# Screening crystals that contain silicon for a target effective hole mass

This search targets an effective hole mass of 0.872 mₑ, within 0.050 mₑ, among 9 crystals that contain silicon. Each candidate is calculated separately with TPSS in VASP 6.6.1. The crystal structures were relaxed beforehand with PBE. The table lists the minimum direct gap for every candidate, taken from previous calculations.

```
candidate	structure	minimum direct gap (eV)
TiSiC2	R3m	1.386
Si5SnC6	Cm	2.328
SiSnSe4	P2	1.118
Si2P2O	Cmc2_1	1.871
Zr3Si3N8	R3	2.496
TiSiC2	Cm	1.002
Si5SnC6	P3m1	2.358
SiGeO4	P2_1	4.053
Si14GeSn	P-4m2	0.385
```

Among crystals that contain silicon, previous calculations indicate that those with a larger minimum direct gap tend to have a larger effective hole mass. The search uses this trend. For Zr3Si3N8, the first candidate, the effective hole mass comes out as 1.971 mₑ. Since the value lies above the target, we choose TiSiC2 (Cm), a crystal with a smaller minimum direct gap (1.002 eV). It returns 0.844 mₑ. No further candidates need to be examined, since this crystal meets the tolerance.